**Search among crystals of four elements for a given effective hole mass**

Problem: which of 12 crystals of four elements has an effective hole mass of 0.752 mₑ, within 0.060 mₑ? The effective hole mass is calculated with PBE in the unnamed plane-wave code, one candidate at a time.

Previous calculations provide the band gap of all candidates. They are collected in the following table.

```json
[
  {"candidate": "ScBS2O", "structure": "Cc", "band gap (eV)": 2.122},
  {"candidate": "Mg3Cd3Se5S", "structure": "P3m1", "band gap (eV)": 1.130},
  {"candidate": "InBSbP", "structure": "R3m", "band gap (eV)": 0.486},
  {"candidate": "B4SbAs2P", "structure": "Pmm2", "band gap (eV)": 0.682},
  {"candidate": "Cs2InTlCl6", "structure": "Fm-3m", "band gap (eV)": 2.502},
  {"candidate": "LuAlGa2O6", "structure": "R3", "band gap (eV)": 3.221},
  {"candidate": "GaCuSeS", "structure": "P-4", "band gap (eV)": 0.346},
  {"candidate": "YScGaN3", "structure": "Imm2", "band gap (eV)": 0.990},
  {"candidate": "MgAlInS4", "structure": "Imma", "band gap (eV)": 1.679},
  {"candidate": "Sc2GeTe2S2", "structure": "I-4m2", "band gap (eV)": 0.372},
  {"candidate": "SiGeSn2O8", "structure": "Cmm2", "band gap (eV)": 1.192},
  {"candidate": "AlGa2B3P6", "structure": "Cm", "band gap (eV)": 0.535}
]
```

The choice is guided by earlier results for crystals of four elements: in these, a larger band gap mostly comes with a larger effective hole mass.

1. Sc2GeTe2S2 is calculated first and gives 0.244 mₑ.
2. Too low. Next is a crystal with a larger band gap, namely Mg3Cd3Se5S (1.130 eV), which gives 0.419 mₑ.
3. A line through the last two points meets the target at a band gap of about 2.572 eV. Cs2InTlCl6, with 2.502 eV, lies closest and yields 0.730 mₑ.

The tolerance is met, and the search ends with this crystal.